A minimum optical phonon frequency of 30 cm⁻¹, within 1 cm⁻¹, was sought for GaIn3Se3S (P3m1) by varying the pressure. All runs were performed with r2SCAN+D3(BJ) in VASP 6.6.1. Results can be obtained at 0, 1, 2 and 4 GPa, and at no other settings.

The search was begun at 0 GPa, where 17 cm⁻¹ was obtained.

Since the first run, at the outermost setting, gave too low a value, only one direction was left open. Accordingly, 1 GPa was examined next, and 21 cm⁻¹ was obtained.

A straight line through the last two runs reaches the target at about 3.2 GPa. The nearest available setting, 4 GPa, gave 30 cm⁻¹.

This result is within the tolerance, so the search was concluded.

In the following table, each run is listed in the order of its execution.

| pressure (GPa) | min. optical phonon at Γ (cm⁻¹) |
|---|---|
| 0 | 17 |
| 1 | 21 |
| 4 | 30 |